Task: find the biaxial strain in the (10-10) plane at which the mean nearest-neighbour distance of CuScO2 (P6_3/mmc) reaches 1.8864 Å, within 0.0030 Å. Calculations with PET-OMat-S+D3(BJ) in UPET 0.3.1. Runs are available only at -2.4, -1.2, 0, +1.2 and +2.4 %.

Run 1, at 0 %: 1.9026 Å.

Value so far is too high. Since stretching a crystal usually moves its atoms apart, the next setting is -1.2 %, which gives 1.8861 Å.

This is within the tolerance around the target of 1.8864 Å, so the search ends here after two runs.

Interpolation between the bracketing runs gives about -1.18 % for 1.8864 Å.